Screening crystals that contain gallium by their bulk modulus

Which of 16 crystals that contain gallium has a bulk modulus of 210.53 GPa, within 3.00 GPa? To find out, we calculate the bulk modulus with PET-MAD-S 1.6 in UPET, one candidate at a time.

The following table gives, for each candidate, the formation energy found in earlier calculations.

```json
[
  {"candidate": "Ga2Au2SeS3 (Pm)", "formation energy (eV/atom)": -0.2525},
  {"candidate": "GaInBiAs (P-4m2)", "formation energy (eV/atom)": -0.1714},
  {"candidate": "Al5GaP6 (P31m)", "formation energy (eV/atom)": -0.6942},
  {"candidate": "AgGaS2 (I-42d)", "formation energy (eV/atom)": -0.6591},
  {"candidate": "AlGaSbAs (Cm)", "formation energy (eV/atom)": -0.3543},
  {"candidate": "Al2GaInSb4 (P1)", "formation energy (eV/atom)": -0.2399},
  {"candidate": "Sc2AlGaN4 (I4/mmm)", "formation energy (eV/atom)": -1.4478},
  {"candidate": "CaZrGa2Pb2 (Amm2)", "formation energy (eV/atom)": -0.3195},
  {"candidate": "GaPd2Sb (Pmn2_1)", "formation energy (eV/atom)": -0.5154},
  {"candidate": "GaCuSeS (Pmm2)", "formation energy (eV/atom)": -0.6430},
  {"candidate": "Al3GaSb2As2 (Pmm2)", "formation energy (eV/atom)": -0.3790},
  {"candidate": "Al3GaBi2SbP (Cm)", "formation energy (eV/atom)": -0.1790},
  {"candidate": "GaIn4Bi5 (R3m)", "formation energy (eV/atom)": -0.0720},
  {"candidate": "GaIn4Sb2P3 (R3m)", "formation energy (eV/atom)": -0.2339},
  {"candidate": "AlGa3Bi3P (Pmm2)", "formation energy (eV/atom)": -0.0880},
  {"candidate": "LiGa2 (fluorite)", "formation energy (eV/atom)": 0.0175}
]
```

Earlier results for crystals that contain gallium show that those with a higher formation energy mostly have a lower bulk modulus. We used this to guide our choice of candidates. The calculation for LiGa2, the first candidate, gives 40.12 GPa. This is too low, so we next take a crystal with a lower formation energy: Sc2AlGaN4, whose formation energy is −1.4478 eV/atom. It gives 211.03 GPa. That matches the target of 210.53 GPa, and so this crystal is the one sought. The search took two runs in total.